## The strain normal to the plane of Sr2SnO4 (I4/mmm) as a function of biaxial strain in the (100) plane: locating a target value

At which biaxial strain in the (100) plane does Sr2SnO4 (I4/mmm) reach a strain normal to the plane of 0.52 %, within 0.10 %? We determine this by PBEsol calculations with GPAW. For this question, only the settings -2, -1, +1 and +2 % are open to us in the runs.

At +2 %, the first calculation gives −1.00 %. Known from physics: a crystal that is stretched in a plane usually gets thinner across it. With the current value too low, the search moves to +1 % and obtains −0.52 %.

Drawing a straight line through the last two results, we expect the target near −1.2 %. The closest setting we can use is −1 %. It gives 0.56 %. With this, the target of 0.52 % is met within the tolerance, and the search stops.